### A target ionisation energy among films with (010) faces

We want a crystal with an ionisation energy of 5.2 eV, to within 0.1 eV, from a list of 12 films with (010) faces. The calculations, with r2SCAN in VASP 6.6.1, go one candidate at a time.

The starting point is the band gap of each candidate, which earlier calculations have already supplied:

| candidate | crystal structure | film | band gap (eV) |
|---|---|---|---|
| KCSN(010) | Pbcm | 9.9 Å | 4.7 |
| Cd2Hg3Te3Se2(010) | Cm | 6.9 Å | 1.3 |
| Sc4InN5(010) | Immm | 4.5 Å | 1.5 |
| AlIn2As3(010) | Imm2 | 18.9 Å | 1.1 |
| LiCoF4(010) | P2_1/c | 4.8 Å | 1.1 |
| CsBaI3(010) | Pnma | 7.9 Å | 4.0 |
| CaCd2C3N6(010) | C2/m | 16.0 Å | 2.9 |
| AlGa3As2P2(010) | Cm | 3.9 Å | 2.1 |
| LaAsTe(010) | Pnma | 8.3 Å | 0.9 |
| Sc4AlGaN6(010) | C2/m | 13.8 Å | 1.0 |
| Ga2InAs3(010) | Imm2 | 6.2 Å | 0.4 |
| BiSeI(010) | Pnma | 6.3 Å | 1.6 |

Among films with (010) faces, a larger band gap has mostly gone together with a higher ionisation energy in earlier results, and the search makes use of this.

For LiCoF4(010), tried first, the ionisation energy is 8.4 eV.

To bring the value down toward the target, we take Ga2InAs3(010), with a smaller band gap of 0.4 eV. Its result is 5.2 eV.

The target of 5.2 eV has now been reached closely enough, and this crystal ends the search after two runs.